Choosing biaxial strain in the (11-20) plane to set the Fermi velocity of NbVCN (P3m1)

Using PBE in FLEUR, I look for the biaxial strain in the (11-20) plane at which NbVCN (P3m1) reaches a Fermi velocity of 3.27 ×10⁵ m/s, within 0.01 ×10⁵ m/s. Runs are available at -1.5, 0, +1.5 and +3 % and at no other settings.

The first run, at 0 %, gives 3.47 ×10⁵ m/s.

Too high so far. I probe −1.5 % to see which way the value moves, and obtain 3.54 ×10⁵ m/s.

A linear estimate from the two latest runs gives about +4.3 %. The closest setting I can use is +3 %. It gives 3.27 ×10⁵ m/s.

This result lies within the tolerance of the target, and I stop after three runs.